This entry finds the share of In replaced by Sn at which the density of Sc3InB (Pm-3m) reaches 4.28 g/cm³, within 0.01 g/cm³. Calculations with SevenNet-0 in SevenNet 0.13.0 supply each value. Runs are possible at 0, 33.3, 66.7 and 100 % only.

The search begins at 33.3 %, which yields 4.22 g/cm³. That falls short of the target. To learn which way to go, a second run at 0 % follows and returns 4.16 g/cm³. A straight line through the two latest results meets the target near 67 %. The closest available setting is 66.7 %, which gives 4.28 g/cm³. With this result inside the tolerance, the search concludes after three runs.